We sought the strain along [1-100] under uniaxial stress at which the volume per atom of AlGaO3 (R3c) reaches 9.080 Å³ within 0.004 Å³, using PBEsol calculations in the unnamed plane-wave code. Calculations are available only at the following settings: -1, -0.5, 0, +0.5 and +1 %.

The first setting, +1 %, gives a value of 9.143 Å³. Because stretching a crystal usually gives it more volume, a value that is too high indicates on which side the target lies. The next run was therefore made at 0 % and yielded 9.102 Å³.

A linear estimate from the last two results places the target near -0.54 %. At the closest available setting, -0.5 %, we obtain 9.082 Å³. The tolerance is thus satisfied, and the search terminates after three runs.

For reference, all calculations are collected below in the sequence in which they were carried out.

| strain (%) | volume per atom (Å³) |
|---|---|
| 1 | 9.143 |
| 0 | 9.102 |
| -0.5 | 9.082 |